# Searching films with (010) faces for a chosen ionisation energy

Calculations with PBEsol in VASP search 11 films with (010) faces for an ionisation energy of 5.05 eV, within 0.06 eV, one candidate at a time.

Earlier calculations supply the mean nearest-neighbour distance for all candidates, and the table below lists them.

| candidate | crystal structure | film | mean nearest-neighbour distance (Å) |
|---|---|---|---|
| LaYO3(010) | – | 8 Å, La at the surface | 2.2117 |
| AlGaIn4N6(010) | Cm | 10.2 Å | 1.9802 |
| AlIn2P3(010) | Cc | 10.5 Å | 2.4062 |
| GeSn2N4(010) | P2_1/m | 6.6 Å | 1.8871 |
| AlIn2Sb2As(010) | Imm2 | 19.9 Å | 2.6221 |
| In4SbAsP2(010) | Cm | 4.3 Å | 2.5447 |
| SiGeO4(010) | Pc | 7.1 Å | 1.6279 |
| Al2PN(010) | Cm | 5.2 Å | 1.9595 |
| GaInN2(010) | Cm | 5.0 Å | 1.9353 |
| GaIn2Sb3(010) | Imm2 | 13.5 Å | 2.7162 |
| GeSnSb2Te3Se2(010) | Cm | 11.8 Å | 2.7121 |

Earlier results for films with (010) faces show that those with a larger mean nearest-neighbour distance mostly have a lower ionisation energy, and this guides the choice of the next candidate. A calculation for GeSnSb2Te3Se2(010), the first candidate, yields 4.57 eV. The value lies below the target, and In4SbAsP2(010), with a smaller mean nearest-neighbour distance of 2.5447 Å, comes next. The calculation yields 5.16 eV. The last two results, joined by a straight line, reach the target at a mean nearest-neighbour distance of about 2.5759 Å. Next comes AlIn2Sb2As(010), the closest left at 2.6221 Å, which gives 4.59 eV. This search ends without success. Judging by the guiding rule and the results to date, the wanted crystal should show a mean nearest-neighbour distance from 2.5447 Å to 2.6221 Å. The candidates not yet tried all lie outside that interval. The closest value comes from In4SbAsP2(010): 5.16 eV.